**Selecting a crystal by minimum direct gap among crystals that contain nitrogen**

We seek, among 11 crystals that contain nitrogen, one whose minimum direct gap is 2.4 eV within 0.1 eV, calculating the minimum direct gap of one candidate at a time with PBE+D3(BJ) in Quantum ESPRESSO 7.5. Before these calculations, the structures had been relaxed with PBE. Candidates and their known mean atomic mass:

```
candidate     structure  mean atomic mass (u)
KNO3                R3m                 20.22
Si3N4             Fd-3m                 20.04
Al2GaN3            Immm                 27.62
MgZnSi2N4          P2_1                 25.24
AlN            wurtzite                 20.49
Si3Ge3N8             Pm                 29.59
Ba3BiN         P6_3/mmc                127.00
Ga3InN4              Pm                 47.50
LiMgN      half-Heusler                 15.08
Sn3N4             Fd-3m                 58.88
Al2InN3            Immm                 35.13
```

Earlier results for crystals that contain nitrogen show that those with a higher mean atomic mass mostly have a smaller minimum direct gap. This guides the choice among the candidates.

Run 1, Si3N4: 3.4 eV.

Above the target, so the choice moves to a higher mean atomic mass. Ga3InN4 (47.50 u) gives 0.8 eV.

The linear estimate for the mean atomic mass is about 30.60 u, and of the remaining candidates Si3Ge3N8 comes nearest, with 29.59 u. It gives 3.2 eV.

Linear estimate from the last two results: mean atomic mass about 35.56 u. Closest remaining candidate: Al2InN3, at 35.13 u. Result: 2.4 eV.

The target is 2.4 eV, and this crystal meets it. Total: four runs.